Target: a volume per atom of 23.449 Å³ (tolerance 0.070 Å³) for HfSeS (P3m1), adjusted through the biaxial strain in the (0001) plane. Method: PBE+D3(BJ), VASP. The computed settings are restricted to -1, 0, +1 and +2 %.

The initial calculation at 0 % yields 22.861 Å³.
The value obtained so far is too low, and stretching a crystal usually gives it more volume. The search therefore moved to +1 %, where the result is 23.226 Å³.
From a straight line through the previous two runs, the target is expected at about +1.6 %. The next run was therefore made at +2 % and gives 23.583 Å³.
Neither +1 % nor +2 %, which are neighbouring settings, gives a result within the tolerance of the target, although the target of 23.449 Å³ lies between their results. The closer of the two is +2 %, at 23.583 Å³. The target would be reached at about +1.6 % on a straight line between them.